For CsPbBr3 (cubic perovskite), a density of 4.41 g/cm³ is targeted, with a tolerance of 0.01 g/cm³. The biaxial strain in the (111) plane is varied, and each setting is calculated with PBE in ABINIT. The search is restricted to -2, -1, 0, +1 and +2 %, since runs are possible at these settings alone.

A first calculation is made at 0 %. It yields 4.43 g/cm³. The value obtained so far was too high. It is known that stretching a crystal usually lowers its density. The next run therefore used +2 %, on the side this points to. It gave 4.37 g/cm³. A linear estimate from the last two results points to about +0.7 %. The run at +1 %, the closest available setting, gives 4.40 g/cm³. This result lies within the tolerance, so the search ends here.

For reference, the following table gathers the runs in their original order.

```
strain (%)  density (g/cm³)
0                      4.43
2                      4.37
1                      4.40
```